The target is a strain normal to the plane of 1.310 % for HfSiO4 (Cmmm), within 0.100 %, and the setting to find is the biaxial strain in the (100) plane. The runs used PET-MAD-S 1.6 in UPET. Runs are possible only at -2.4, -1.2, +1.2 and +2.4 %.

Starting at +2.4 % gives −1.153 %.

The value so far is too low. Since a crystal that is stretched in a plane usually gets thinner across it, the next run was −1.2 %, which gave 0.626 %.

A linear estimate through the last two runs gives about −2.6 %. −2.4 % is the nearest setting there, with 1.252 %.

This lies within the tolerance of the target, which ends the search.